This memo covers a search through 13 crystals that contain gallium for a band gap of 2.27 eV, with a tolerance of 0.10 eV. I run PBEsol calculations in VASP 6.6.1 on one candidate at a time. For each candidate, the volume per atom is known from earlier calculations:

```
candidate           volume per atom (Å³)
Ti2GaCuS6 (R3)                      17.2
Al3Ga2InSb6 (P3m1)                  29.9
Ga3Sb2As (Imm2)                     26.5
Al5GaSb3As3 (P3m1)                  26.0
Y2Ga3N5 (I4/mmm)                    11.8
Al4GaN5 (Imm2)                      10.7
GaAuTe2 (I-42d)                     29.5
Al2GaBN4 (Pmm2)                      9.4
Ga3AlN4 (P-43m)                     11.1
Ga6InSb5P2 (R3m)                    26.9
GaInO3 (P6_3/mmc)                   11.6
ZnGa2Te4 (I-4)                      29.6
GaSb (Cmcm)                         22.8
```

Earlier results for crystals that contain gallium show that those with a larger volume per atom mostly have a smaller band gap. This relation guides the choice among the candidates.

The first candidate is Ga3Sb2As, with a band gap of 0.00 eV.

That is too low, so the next candidate should have a smaller volume per atom. I chose Al4GaN5, whose volume per atom is 10.7 Å³. It gives 3.06 eV.

A straight line through the last two points gives a target volume per atom of roughly 14.8 Å³. Among those left, Ti2GaCuS6 is closest at 17.2 Å³, and its result is 0.23 eV.

The straight line through the last two results meets the target near a volume per atom of 12.5 Å³, so I ran Y2Ga3N5, whose volume per atom of 11.8 Å³ is the closest left. It gives 0.39 eV.

The value lies below the target, which points to a smaller volume per atom. The next candidate is Ga3AlN4, with 11.1 Å³, and it yields 2.32 eV.

That matches the target of 2.27 eV, and the search ends after five runs.